Which of 12 crystals of three elements comes to a Young's modulus of 276.62 GPa, within 10.00 GPa? Calculations with r2SCAN+rVV10 in the unnamed code, made one candidate at a time, answer this.

For each candidate, the formation energy was already available from earlier calculations. These values are as follows.

\begin{tabular}{lrr}
\hline
candidate & structure & formation energy (eV/atom) \\
\hline
MgBe3O4 & I-42m & -2.886 \\
ZnBe3O4 & I-42m & -2.604 \\
Mg3ZnO4 & Cmmm & -2.667 \\
BaSr3Si8 & R32 & -0.451 \\
Al3NiPt & P3m1 & -0.830 \\
Sc3InN4 & Pmmm & -1.677 \\
BaHgO2 & R-3m & -1.794 \\
GaInSe2 & P6\_3mc & -0.637 \\
Cu3AgO2 & R-3m & -0.433 \\
In4As3P & Amm2 & -0.353 \\
AlInO3 & cubic perovskite & -2.159 \\
Ge2SeS & R-3m & -0.195 \\
\hline
\end{tabular}

Earlier results for crystals of three elements show that those with a higher formation energy mostly have a lower Young's modulus, and I used this to guide the choice.

A first calculation for Mg3ZnO4 gave 287.42 GPa.

To bring the value down, I chose AlInO3, whose formation energy is higher at -2.159 eV/atom. Its result was 272.59 GPa.

That places the crystal within the tolerance, and the search among the candidates ended there.